Screening films with (11-20) faces for a target ionisation energy

This search covers 16 films with (11-20) faces. The target is an ionisation energy of 5.87 eV, with a tolerance of 0.06 eV, and I calculate the candidates singly with PBEsol+D3(BJ) in GPAW 26.7.0. All structures were relaxed beforehand with r2SCAN, and I kept them fixed for the calculations reported here.

Earlier calculations already provide the band gap of each candidate. I list these values here.

```
candidate,crystal structure,film,band gap (eV)
Ga2AsN(11-20),P3m1,7.1 Å,0.64
ZnBeCdSe3(11-20),P3m1,7.9 Å,1.92
MgHg2S3(11-20),P3m1,6.2 Å,1.45
MgHg2Te2S(11-20),P3m1,4.5 Å,1.82
CdHgSeS(11-20),P3m1,8.5 Å,1.23
Al2GaAs2P(11-20),P3m1,5.9 Å,0.41
Cs2O(11-20),R-3m,18.6 Å,0.85
Al2InP3(11-20),P3m1,6.0 Å,0.55
ZnCdSe2(11-20),P3m1,6.2 Å,1.89
Ge3Sn(11-20),P3m1,"8.3 Å, H-capped",1.10
GaInSbP(11-20),P3m1,6.3 Å,0.31
In2SbAs(11-20),R3m,8.9 Å,0.71
ZnHgTeSe(11-20),P3m1,10.8 Å,0.84
InBP2(11-20),R3m,5.4 Å,0.20
AlBN2(11-20),P3m1,4.3 Å,1.92
Al2SbAs(11-20),R3m,10.5 Å,0.53
```

Earlier results for films with (11-20) faces show that those with a larger band gap mostly have a higher ionisation energy, and I used this to guide my choice.

First I calculated In2SbAs(11-20), and the ionisation energy is 4.76 eV. The value is below the target. I therefore chose MgHg2S3(11-20), with its larger band gap of 1.45 eV, and got 5.80 eV. Since the result is too low, I moved to MgHg2Te2S(11-20), whose band gap is larger at 1.82 eV. The result is 5.49 eV. The result for MgHg2Te2S(11-20) moved away from the target, against the rule of thumb, so the band gap is not all that counts. I continue the search. Since the result is too low, I moved to ZnBeCdSe3(11-20), whose band gap is larger at 1.92 eV. The result is 5.81 eV. I therefore ended the search here, since this is the crystal I set out to find.